## Matching a target surface energy within films that contain lutetium

Goal: among 11 films that contain lutetium, one with a surface energy of 0.42 J/m², within 0.08 J/m². Candidates run one by one with MACE-MPA-0 in MACE. Earlier calculations give the mean nearest-neighbour distance of each candidate:

```
candidate       crystal structure    film  mean nearest-neighbour distance (Å)
LuB2(11-20)                P6/mmm   8.0 Å                               2.0283
LuNbO4(001)                  P2/c   7.8 Å                               1.9551
RbLuSe2(11-20)               R-3m   6.2 Å                               2.9129
LuAlNiRe(110)               F-43m   8.9 Å                               2.5638
Li2LuMg(110)              Heusler  12.5 Å                               2.9993
LuYO3(11-20)                 P3m1   3.6 Å                               2.1099
NaLuSeS(100)               I4_1md  11.2 Å                               2.7062
LuBi(001)               rock salt  15.6 Å                               3.0577
ThLuAl6(11-20)              P-6m2  15.7 Å                               2.8268
LuRuB4(010)                  Pbam  17.1 Å                               1.9514
LuNiSb(110)          half-Heusler   4.4 Å                               2.5581
```

In earlier results for films that contain lutetium, the surface energy is mostly lower when the mean nearest-neighbour distance is larger. This is used to pick candidates.

LuB2(11-20) first: 2.54 J/m². The result is too high, so Li2LuMg(110) follows, its mean nearest-neighbour distance larger at 2.9993 Å. Result 0.72 J/m². To bring the result down, LuBi(001) was tried, having a larger mean nearest-neighbour distance of 3.0577 Å. It gives 0.44 J/m². It is within tolerance, so this is the crystal sought.